**Finding the right minimum direct gap among crystals of space group P3m1**

Among 15 crystals of space group P3m1, one was sought with a minimum direct gap of 4.495 eV, within 0.100 eV. The RPBE calculations, run in GPAW 26.7.0, took one candidate at a time.

The formation energy of the candidates had been calculated before, and the values appear in the table below.

```
candidate  formation energy (eV/atom)
Si4GeSn                          0.10
SiC                             −0.24
Al5InP6                         −0.55
Al5InSb6                        −0.18
MgPbTeSe                        −0.68
Cd2TeSe                         −0.55
ScInN2                          −0.64
ScAlN2                          −1.26
MgSnTeSe                        −0.59
GaAlP2                          −0.52
Si5Ge                            0.01
InAlN2                          −0.36
Si5Sn                            0.11
LaYO3                           −3.26
Zn3TeSeS                        −0.61
```

For crystals of space group P3m1, earlier results suggested that a higher formation energy usually meant a smaller minimum direct gap, so the search followed that lead.

First came ScInN2, and its minimum direct gap turned out to be 1.363 eV. The result fell short, so a crystal with a lower formation energy came next. LaYO3, at −3.26 eV/atom, gave 4.459 eV. This was the crystal in question, since its value lay within the tolerance of the target.